## Finding the biaxial strain in the (010) plane that gives Ti2W2Si3Ge (Pmm2) a chosen in-plane stress

revPBE calculations in SIESTA are used to find the biaxial strain in the (010) plane at which the in-plane stress of Ti2W2Si3Ge (Pmm2) equals -6.0 GPa to within 0.5 GPa. Runs are available at -2, -1, +1 and +2 % and at no other settings.

At +2 %, the starting point, the calculation yields 3.9 GPa.

The value obtained so far is too high. Since more stretching needs more tensile stress, the next run uses +1 %, which gives 2.1 GPa.

The result moved the right way but is still short of the target, so we go on to -2 %, which gives -5.7 GPa.

With this result inside the tolerance, we stop after three runs.

The table below lists every run described above, in the order in which it was made.

```
strain (%)  in-plane stress (GPa)
2                             3.9
1                             2.1
-2                           -5.7
```